We want the minimum direct gap of Sc2AlGaN4 (I-4) to equal 2.834 eV, within 0.006 eV. The setting we vary is the strain along [110] under uniaxial stress. Each run is a PBEsol calculation in SIESTA. Keep in mind how the structures were prepared. They were relaxed earlier with r2SCAN. Only the following settings can be chosen for a run: -3, -1.5, 0, +1.5 and +3 %.

Let us start with 0 %. The result is 2.796 eV. The result is below the target. We do not yet know the direction to move. We try +3 % and get 2.848 eV. A linear estimate from the last two runs points to about +2.2 %. We cannot use that exact value. The closest setting is +1.5 %, and it gives 2.834 eV. That is what we wanted. The target of 2.834 eV is reached within the tolerance, and the search ends after three runs.